This section finds the biaxial strain in the (11-20) plane that gives Co3Ni4Ge4 (P3m1) a mean nearest-neighbour distance of 2.3411 Å, within 0.0010 Å. All runs used PBEsol as implemented in the unnamed code. Only -1, -0.5, 0, +0.5 and +1 % are available as settings for the runs.

We started at 0 %. This gives 2.3373 Å. It is known that stretching a crystal usually moves its atoms apart. The result so far was too low, so the next setting was +1 %. This gave 2.3442 Å.

The linear estimate is +0.55 %. The nearest setting we can use is +0.5 %. It gives 2.3407 Å. The search ends at +0.5 %, which gives 2.3407 Å. This took three runs.